At which pressure does the minimum direct gap of ScTaO4 (P-4m2) reach 3.19 eV, within 0.01 eV? Calculations with PBE in CP2K 2026.2 are used to find out. Before these calculations, the crystal structures were relaxed with LDA. The available settings are limited to 0, 2.5, 5, 7.5 and 10 GPa.

First up is 0 GPa, giving 3.15 eV.

Run one used an extreme setting, and its value was too low. That leaves settings on one side only, and 2.5 GPa comes next, giving 3.17 eV.

A linear estimate from the last two runs points to about 5.0 GPa. The closest setting we can use is 5 GPa, and it gives 3.19 eV.

Close enough to 3.19 eV, so no further runs are needed.